At which shear strain ε_xy does the energy above the undeformed crystal of Si (diamond) reach 5.3 meV/atom? We allow a tolerance of 0.4 meV/atom and find the answer with PBEsol calculations in the unnamed plane-wave code. We cannot choose any setting we like here. The only ones we can run are +0.29, +0.57, +0.86, +1.14, +1.43, +1.71 and +2 %.

The search starts at +2 %, where the result is 7.3 meV/atom.

At this point the result is too high. Here a basic fact helps us: the energy rises as the crystal is deformed further. Following it, we choose +1.71 % for the next run and obtain 5.4 meV/atom.

This is close enough to the target of 5.3 meV/atom, so the search ends after two runs.